The target is a mean nearest-neighbour distance of 2.041 Å for V6CN5 (P2/m), within 0.001 Å. The corresponding biaxial strain in the (001) plane is located by a sequence of r2SCAN calculations in VASP. The set of settings at which runs are possible is limited to -1, 0, +1 and +2 %.

The initial run is made at +2 % and yields 2.048 Å. The current value is too high. It is known that stretching a crystal usually moves its atoms apart. The search therefore moves to 0 %, which yields 2.033 Å. Linear estimation from the last two results places the target near +1.1 %. The closest setting available is +1 %, where the value is 2.041 Å. With this result inside the tolerance, the search ends.

For reference, the runs described above are tabulated below in the sequence in which they were carried out.

| strain (%) | mean nearest-neighbour distance (Å) |
|---|---|
| 2 | 2.048 |
| 0 | 2.033 |
| 1 | 2.041 |